For CdTe (wurtzite), the electron affinity depends on thickness of a film with (10-10) faces. The aim is a value of 4.00 eV, within 0.03 eV. The calculations are done with AM05 in SIESTA 5.4.2. The structures came from an earlier relaxation. That relaxation used PBE. The settings at which a calculation may be performed are restricted to 4, 8.1, 12.1 and 16.2 Å.

The first result is 3.47 eV. It comes from the run at 4 Å.

An end setting was tried first, and the value was too low. The remaining settings all lie on one side of it. Next comes 8.1 Å, which gives 3.83 eV.

Progress, but not enough. The next run goes further, to 12.1 Å. The result is 3.99 eV.

The target is met within the tolerance. That ends the search after three runs.